**Finding the strain along [1-100] under uniaxial stress that gives V2GaC (P6_3/mmc) a chosen transverse strain**

This section finds the strain along [1-100] under uniaxial stress at which V2GaC (P6_3/mmc) has a transverse strain of -0.104 %, within 0.020 %. The runs use r2SCAN in the unnamed plane-wave code. Runs are available only at -1, -0.5, +0.5 and +1 %.

At -1 %, the first run gives 0.223 %. So far the value is too high. It is known that a crystal that is stretched in one direction usually shrinks across it. The search therefore moves to +0.5 %, which gives -0.110 %. This meets the target of -0.104 % within the tolerance. The search is complete.